# Adjusting the pressure to obtain a given lattice parameter c in HfSeS (C2/m)

The aim here is to find the pressure that gives HfSeS (C2/m) a lattice parameter c of 6.26 Å within 0.01 Å. All calculations were done with r2SCAN+rVV10 in VASP. Only 0, 1.5, 3, 4.5 and 6 GPa can be used as settings.

A first run at 0 GPa results in 6.38 Å. The value so far is too high. Since pressure usually shortens the lattice parameters, I moved to 3 GPa, which gave 6.30 Å. Drawing a straight line through the two most recent results puts the target at roughly 4.5 GPa. The nearest setting I can use is 4.5 GPa. It gives 6.26 Å. The value is within the tolerance, so the search was complete after three runs.